At which pressure does the density of states near the Fermi level of NbBi2O6 (Pbca) come to 0.33 states/eV per atom, within 0.01 states/eV per atom? We answer this with calculations using r2SCAN in the unnamed plane-wave code. We restrict the calculations to the settings 0, 5, 10 and 20 GPa, since the setup admits no others.

The first run, at 10 GPa, gives 0.37 states/eV per atom. Too high. A single run gives no direction, so we add a run at 0 GPa, which yields 0.42 states/eV per atom. Drawing a straight line through the last two results, we expect the target at about 18.0 GPa. The run at 20 GPa, the nearest setting, yields 0.33 states/eV per atom. That meets the tolerance, so no further run is needed.